Here we have 13 crystals that contain calcium. We want one whose volume per atom is 33.492 Å³, give or take 0.700 Å³. The runs use PET-MAD-S 1.6 in UPET, one candidate at a time.

Each candidate's mean atomic mass is known in advance. It is listed below.

```
candidate	structure	mean atomic mass (u)
CaHgBr3	R3c	96
CaLiMg2	P4/mmm	24
Ca2NF	P-3m1	28
Ca3SnO	Pm-3m	51
CaHg	CsCl type	120
Ca3Ag3As2P	P-62m	69
CaH2	Pnma	14
CaH2	fluorite	14
CaWSe4	I4_1/a	90
CaCuAs	P-62m	60
Ba2CaWSe6	I4/m	97
Ca2Y2P2C	P-6m2	47
CaLaSn	P6_3/mmc	99
```

Earlier results for crystals that contain calcium show a pattern. Those with a higher mean atomic mass mostly have a larger volume per atom. We use this to choose the next candidate. Our first choice is Ca2Y2P2C. The calculated volume per atom is 24.713 Å³. Too low. We need a higher mean atomic mass, so we take CaHgBr3 (96 u). It gives 33.079 Å³. It is within the tolerance, so the search ends with this crystal.